In this part I wanted to find out at which pressure the lattice parameter c of SnPbTeS (P4/mmm) reaches 6.1794 Å, within 0.0060 Å. To answer this I ran calculations with PBE in VASP. I could only run the calculations at 0, 1, 2 and 3 GPa.

I began with a run at 2 GPa, which gave 6.1393 Å. The value so far was too low. Since pressure usually shortens the lattice parameters, I moved to 1 GPa, which gave 6.1787 Å. Since this lies within the tolerance, I took it as the final result and stopped.